## Screening crystals of space group I-42d by maximum zone-centre phonon frequency without LO shift

We search 11 crystals of space group I-42d for a maximum zone-centre phonon frequency without LO shift of 205 cm⁻¹ within 30 cm⁻¹, computing one candidate at a time with PBEsol in VASP 6.6.1.

We start from known values. The next table gives the volume per atom of each candidate from earlier work.

\begin{tabular}{lr}
\hline
candidate & volume per atom (Å³) \\
\hline
NaGaSe2 & 26.116 \\
MgZnO2 & 11.852 \\
MgCN2 & 13.819 \\
ZnGeAs2 & 22.432 \\
CuBO2 & 7.979 \\
CuBS2 & 13.778 \\
CuGeP2 & 18.386 \\
CuPN2 & 9.466 \\
Hg2TeSe & 31.701 \\
Ge2SiN4 & 10.700 \\
GaAlP2 & 20.297 \\
\hline
\end{tabular}

The choice follows a trend from earlier results for crystals of space group I-42d. Where the volume per atom is larger, the maximum zone-centre phonon frequency without LO shift is mostly lower.

You start with Ge2SiN4, which gives 893 cm⁻¹. Since the value exceeds the target, ZnGeAs2 comes next, with a larger volume per atom of 22.432 Å³. It gives 268 cm⁻¹. A linear estimate from the last two results points to a volume per atom near 23.615 Å³. The closest remaining candidate is NaGaSe2 (26.116 Å³), which yields 254 cm⁻¹. To bring the value down, you take Hg2TeSe, with a larger volume per atom (31.701 Å³), and obtain 166 cm⁻¹. After four runs, the search stops. The results and the search rule put the volume per atom of the wanted crystal between 26.116 Å³ and 31.701 Å³. No untried candidate falls in this window, so the search returns no crystal. Of all results, Hg2TeSe comes closest, with 166 cm⁻¹.